Calculations with WC, performed with ABINIT 10.8.3, are used to establish at which biaxial strain in the (0001) plane the band gap of ZnCdSi2O6 (R3) comes to 2.90 eV within 0.02 eV. The geometries had been obtained in advance by relaxation with r2SCAN. The settings open to calculation are restricted to 0, +1.5, +3 and +4.5 %.

A first calculation is made at 0 %, giving 2.98 eV.
The first run was made at the outermost setting available, and the value it gave lies above the target. Only settings on one side therefore remain, and the next run is made at +1.5 %, which gives 2.89 eV.
This is within the tolerance, and the search ends.